**Tuning the electron affinity of MgSnP2S6 (single layer) by biaxial strain in its plane**

At what biaxial strain in its plane would the electron affinity of MgSnP2S6 (single layer) reach 3.81 eV, within 0.01 eV? Calculations with PBEsol in Quantum ESPRESSO were used to find out. Only a fixed set of settings was available for the simulations: -1.6, -0.8, 0, +0.8 and +1.6 %.

A first calculation at 0 % yielded 3.89 eV. Too high, and with only one point the direction was unknown. A second run at +1.6 % gave 3.97 eV.

A straight line through the last two runs reached the target at about -1.60 %. The nearest available setting was -1.6 %, which gave 3.81 eV. This result fell within the tolerance, so no further runs were needed. In all, the search took three runs.